# Finding a crystal with a set effective hole mass among crystals of four elements

Goal: find, among 10 crystals of four elements, a crystal whose effective hole mass is 0.32 mₑ give or take 0.05 mₑ. Method: PBEsol, code: VASP 6.6.1, one crystal per run. The following table collects the band gap of the candidates from earlier calculations.

| candidate | band gap (eV) |
|---|---|
| Cd4TeSeS2 (I-42m) | 0.582 |
| YAl3Ga2N6 (Cm) | 2.409 |
| ScAl2GaN4 (P4mm) | 0.648 |
| Al3Ga2In3N8 (Pm) | 1.111 |
| CsAg2BrCl2 (Cmcm) | 2.166 |
| RbMg4ScAs4 (P2/m) | 0.380 |
| HfPbBi2O6 (Pmm2) | 0.729 |
| CdCu2SiSe4 (I-4) | 0.426 |
| WGePbO6 (P2) | 3.393 |
| Li2CdSnS4 (Pmn2_1) | 1.947 |

For crystals of four elements, earlier results show an effective hole mass that is mostly larger where the band gap is larger. We let this guide which candidate to try.

The first candidate is CdCu2SiSe4. Its effective hole mass comes out as 0.16 mₑ. That is too low, so next we take a crystal with a larger band gap: ScAl2GaN4, whose band gap is 0.648 eV. It gives 0.30 mₑ. That meets the target of 0.32 mₑ within the tolerance, and the search stops here.